Finding a crystal with a given mean nearest-neighbour distance among crystals that contain gallium

Target mean nearest-neighbour distance 2.7397 Å, tolerance 0.0300 Å, among 12 crystals that contain gallium. Calculations one candidate at a time, LDA in VASP. The mean atomic mass is already known for each candidate:

| candidate | structure | mean atomic mass (u) |
|---|---|---|
| GaIn2P3 | P3m1 | 65 |
| Al2Ga3As3P2 | Cm | 55 |
| GaInBi2 | R3m | 151 |
| GaInN2 | P-4m2 | 53 |
| YScGa10Co2 | Pmmm | 68 |
| Ga3InSb4 | P-43m | 101 |
| Ga2InAs2P | P3m1 | 73 |
| Ga2Te3 | Cc | 104 |
| TaGaO4 | C2 | 52 |
| Ga2CdSnO6 | P-6m2 | 47 |
| GaAsO4 | P3_121 | 35 |
| GaBSb2 | P3m1 | 81 |

Among crystals that contain gallium, those with a higher mean atomic mass have mostly had a larger mean nearest-neighbour distance in earlier results. The choice follows this trend. Starting with Al2Ga3As3P2, the mean nearest-neighbour distance comes out as 2.3723 Å. Being below the target, this result points to a crystal with a higher mean atomic mass. GaBSb2, whose mean atomic mass is 81 u, gives 2.3643 Å. The value for GaBSb2 went the wrong way. The mean atomic mass is evidently not the only factor. Since the value is below the target, Ga2Te3 follows, with its higher mean atomic mass of 104 u. It gives 2.5820 Å. A higher mean atomic mass should raise the result. Candidate GaInBi2 (151 u) gives 2.7571 Å. That matches the target within tolerance. The search ends with this crystal.